### Effective electron mass of crystals that contain gallium: selection of a candidate

Which of 13 crystals that contain gallium has an effective electron mass of 0.55 mₑ, within 0.02 mₑ? Candidates are calculated one at a time with BLYP in SIESTA 5.4.2. The crystal structures had been relaxed with PBE before these calculations. For each candidate, the band gap is already known from earlier calculations and is shown in the table.

```
candidate         band gap (eV)
YGaIn3N5 (R3m)              0.3
Sc2AlGaO6 (R3)              4.1
Ga2InAsP2 (Imm2)            0.5
Al4GaAs4P (R3m)             1.3
Y3GaIn2N6 (P4mm)            0.4
ScAl2GaO6 (Cm)              3.5
Y2AlGaO6 (R3)               3.4
ScAlGa2O6 (R3)              3.4
Al2Ga3AsP4 (R3m)            1.4
ScGaIn3N5 (R3m)             0.4
AlGaIn2N4 (Cm)              0.9
GaBO3 (R-3c)                3.7
AlGaO3 (C2/m)               3.0
```

For crystals that contain gallium, earlier results indicate that the effective electron mass is mostly larger when the band gap is larger. This rule guided the next choice.

1. The search begins with Y2AlGaO6, which gives 0.45 mₑ.
2. The value is below the target, and Sc2AlGaO6, with a larger band gap of 4.1 eV, is tried next. It gives 0.65 mₑ.
3. A straight line through the last two results puts the target at a band gap of about 3.8 eV. Of the candidates left, GaBO3 comes nearest, with 3.7 eV, and it gives 0.55 mₑ.

With this result the search is complete: this crystal is the one required.